## Adjusting the pressure to obtain a given volume per atom in InAuTeS (R3m)

I looked for the pressure at which the volume per atom of InAuTeS (R3m) reaches 27.55 Å³, within 0.10 Å³, by calculating it with PBE in VASP. Only 0, 1.5, 3 and 4.5 GPa can be used as settings.

A first run at 0 GPa results in 29.64 Å³. I found the value to be too high. As pressure lowers the volume per atom, the next setting to try was 3 GPa, and it gave 27.51 Å³. That is close enough to the target of 27.55 Å³, and no further runs were needed.